Using PBEsol in GPAW 26.7.0, I looked for the biaxial strain in the (110) plane that brings the maximum atomic spin moment of CaCoAgAs2 (I-4m2) to 0.76 μB, to within 0.01 μB. Keep in mind that we can run it at -2.25, -1.5, -0.75 and 0 %, and at no other setting.

The first setting tried was 0 %, and it gave 0.82 μB.

Next comes -0.75 %, with a result of 0.78 μB. The reason for this choice is that the first run, at an end of the available settings, gave a value that was too high, which leaves only one side open.

The direction was right, but the step was too small. The next run, at -2.25 %, gave 0.73 μB.

A linear estimate from the last two runs gives about -1.35 %. The next run was therefore at -1.5 %, the nearest available setting, with a result of 0.76 μB.

That meets the target within the tolerance, so there was no need to go further. In all, the search used four runs.